**Finding the right biaxial strain in the (0001) plane for the volume per atom of GaGe2SbTe5 (P3m1)**

The goal is to find the biaxial strain in the (0001) plane at which the volume per atom of GaGe2SbTe5 (P3m1) comes to 27.96 Å³, give or take 0.04 Å³. The tool for this is rev-vdW-DF2, run in VASP. The calculations could be run only at -1.6, -0.8, 0, +0.8 and +1.6 %.

We start at -0.8 %. The result is 28.19 Å³. So far the value is too high. Physics tells us that stretching a crystal usually gives it more volume. That points the search toward -1.6 %. The run there gives 27.97 Å³. This meets the target closely enough, and the search ends.